# Biaxial strain in the (100) plane as a control on the minimum direct gap of Cd3PbSe4 (Cm)

We ask at which biaxial strain in the (100) plane the minimum direct gap of Cd3PbSe4 (Cm) reaches 1.350 eV, within 0.007 eV, and answer with LDA calculations in VASP. Runs are available at -2.4, -1.2, 0, +1.2 and +2.4 % and at no other setting.

We start at +2.4 % and obtain 1.284 eV.

The opening run at the edge of the range returns a value below the target. That leaves settings on one side only, and +1.2 % comes next, with a result of 1.327 eV.

A straight line through the last two runs reaches the target at about +0.6 %. The nearest available setting, 0 %, gives 1.363 eV.

Between 0 % and +1.2 %, two adjacent settings, the result passes through 1.350 eV. Neither setting comes within the tolerance, and the search ends here. 0 % lies closest with 1.363 eV. A straight line through both results meets the target at about +0.4 %.

We collect all runs in the following table, in the order in which they are made.

| strain (%) | minimum direct gap (eV) |
|---|---|
| 2.4 | 1.284 |
| 1.2 | 1.327 |
| 0 | 1.363 |